We want the volume per atom of NbAlO4 (P-4m2) to come to 9.60 Å³, give or take 0.05 Å³, and we look for the pressure that does this. Each run is a CHGNet 0.3.0+D3(BJ) calculation in the chgnet package. We can only run the calculation at the following settings: 0, 5, 10 and 20 GPa.

Our first calculation is at 20 GPa. It gives 9.13 Å³.

So far the result is too low. We know that pressure lowers the volume per atom, and this tells us which side to move to. The next setting is 5 GPa, and it gives 9.72 Å³.

A linear estimate from the last two runs puts the target near 8.1 GPa. We run at 10 GPa, the closest available setting, and get 9.49 Å³.

Neither 5 GPa nor 10 GPa comes within the tolerance, although the target of 9.60 Å³ lies between their results. The closest is 10 GPa, with 9.49 Å³. A straight line between the two results reaches 9.60 Å³ at about 7.6 GPa.